Our task is to find, among 12 films with (110) faces, a crystal with an electron affinity of 4.31 eV, within 0.10 eV. Each candidate gets its own PBEsol+D3(BJ) calculation in GPAW. Before these calculations, we relax the crystal structures with a different method, r2SCAN.

We know the band gap of every candidate from earlier calculations. The table shows them.

| candidate | crystal structure | film | band gap (eV) |
|---|---|---|---|
| SrCaPCl(110) | P4/mmm | 15.2 Å | 0.6 |
| Ga2SeS(110) | Pmn2_1 | 10.4 Å | 1.4 |
| MgTe(110) | rock salt | 16.7 Å | 0.4 |
| Rb2SiF6(110) | Fm-3m | 11.9 Å | 6.7 |
| CdGeAs2(110) | I-42d | 8.4 Å | 0.6 |
| GaSb(110) | zinc blende | 10.8 Å | 0.5 |
| Li2SiO3(110) | Cmc2_1 | 14.0 Å | 4.4 |
| GaAs(110) | zinc blende | 8.0 Å | 1.0 |
| CsKF2(110) | P4/mmm | 11.4 Å | 4.5 |
| CuBr(110) | zinc blende | 6.1 Å | 1.1 |
| HgS(110) | zinc blende | 16.6 Å | 0.3 |
| InSb(110) | zinc blende | 13.8 Å | 0.5 |

We lean on a trend from earlier results. In films with (110) faces, the ones with a larger band gap mostly show a smaller electron affinity, and that tells us where to look.

We try CuBr(110) first and find 4.15 eV. That is too low, so we pick a crystal with a smaller band gap: GaAs(110), at 1.0 eV, which gives 3.90 eV. With GaAs(110), we move further from the target instead of closer. So band gap doesn't decide everything, and we go on. Since we're below the target, we try MgTe(110), with its smaller band gap of 0.4 eV. It gives 4.33 eV. That is the one we want, so we stop the search after three runs.